At which share of Ga replaced by Al does the lattice parameter a of Ga5InAs6 (P3m1) reach 4.0420 Å, within 0.0006 Å? Calculations with PBEsol in VASP are used to find it. Calculations are limited to 0, 20, 60 and 80 %.

A first calculation at 80 % yields 4.0507 Å. The value from the first run, taken at a range limit, exceeds the target. The search continues on the one open side with 60 %, which gives 4.0477 Å. The last two results, joined by a straight line, reach the target at about 22 %. At 20 %, the nearest available setting, the result is 4.0420 Å. That meets the target of 4.0420 Å. Search complete.